## Surface energy of TiMo (P2_1/m) versus thickness of a film with (001) faces: search for a target value

Target: a surface energy of 2.297 J/m² for TiMo (P2_1/m), within 0.004 J/m². The thickness of a film with (001) faces is varied, and each run is calculated with PBE in VASP. Runs can be made at 5.1, 10.1, 15.2 and 20.2 Å and at no other settings.

At 15.2 Å, the first run yields 2.215 J/m².

The result falls short of the target, but one run cannot show the direction. A second run, at 20.2 Å, yields 2.214 J/m².

Going the other way, a run at 10.1 Å yields 2.218 J/m².

The change went the right way but fell short, so the next run is at 5.1 Å, giving 2.298 J/m².

This satisfies the target within tolerance, and the search ends.